**The volume per atom of Al3GaBi4 (P-43m) as a function of biaxial strain in the (001) plane: search for the target value**

At which biaxial strain in the (001) plane does the volume per atom of Al3GaBi4 (P-43m) come to 33.722 Å³, within 0.030 Å³? This is answered by PBE calculations carried out in SIESTA 5.4.2. Only -1, -0.5, 0, +0.5 and +1 % are supported as settings for new runs.

A first run is made at 0 %, giving 33.887 Å³. It is known that stretching a crystal usually gives it more volume. With the current value too high, -1 % was therefore chosen next, and 33.558 Å³ was obtained. From a straight line through the last two results, the target is expected at about -0.50 %. The run at -0.5 %, the nearest possible, gives 33.731 Å³. The target of 33.722 Å³ is thus met within the tolerance, and the search is concluded after three runs.